**Worked example: finding the biaxial strain in the (001) plane at which Li2In3Ag3 (Cm) reaches a chosen volume per atom**

We want the biaxial strain in the (001) plane that brings the volume per atom of Li2In3Ag3 (Cm) to 19.0 Å³, with a tolerance of 0.1 Å³. To find it, we run calculations with PBE+D3(BJ) in CP2K at several settings. The available settings are limited to -1.5, 0, +1.5 and +3 %.

We start at 0 %. The result is 18.3 Å³. With the result too low, we use a piece of physics: stretching a crystal usually gives it more volume. That puts the next setting at +3 %, and the calculation gives 19.0 Å³. The result falls within the tolerance, so the search is finished after two runs.